Adjusting pressure to reach a target lattice parameter a in Sr2HfSnO6 (P4/mmm)

A series of PET-MAD-S 1.6 calculations in UPET 0.3.1 was undertaken to establish the pressure at which the lattice parameter a of Sr2HfSnO6 (P4/mmm) lies within 0.01 Å of 5.68 Å. Calculations can be carried out only at the following settings: 0, 3, 6, 9 and 12 GPa.

The initial run was made at 6 GPa and produced 5.71 Å. Because pressure usually shortens the lattice parameters, a value that is too high indicates which side of the range to pursue. The run at 9 GPa was chosen on that basis and yields 5.68 Å. The tolerance is met, and the search is accordingly closed.